# Screening crystals of space group Fmm2 for a given effective electron mass

This section describes a search among 8 crystals of space group Fmm2 for an effective electron mass of 0.74 mₑ, within a tolerance of 0.02 mₑ. Each candidate was calculated in turn with PBEsol as implemented in VASP.

From earlier calculations, the band gap of each candidate is known. We list these values here.

| candidate | band gap (eV) |
|---|---|
| Cs2In2Br3Cl3 | 0.78 |
| Cs2Tl2Br3Cl3 | 0.36 |
| Sc3AlGa4P8 | 1.03 |
| Ba3Ti2O7 | 2.13 |
| Al2B2PN3 | 0.50 |
| Cs2Ga2Br3Cl3 | 0.83 |
| Rb2Ti2Ag2PN3 | 0.45 |
| Cs2Al2Br3Cl3 | 1.27 |

Earlier results for crystals of space group Fmm2 show that those with a larger band gap mostly have a larger effective electron mass. We use this to guide the choice of candidates. The first candidate is Cs2In2Br3Cl3, whose effective electron mass comes out as 0.26 mₑ. This is below the target, so we turned to Ba3Ti2O7, whose band gap of 2.13 eV is larger. Its result is 0.84 mₑ. Too high a value calls for a smaller band gap. The next candidate is Sc3AlGa4P8, at 1.03 eV, and it gives 0.73 mₑ. This crystal satisfies the target of 0.74 mₑ, which ends the search.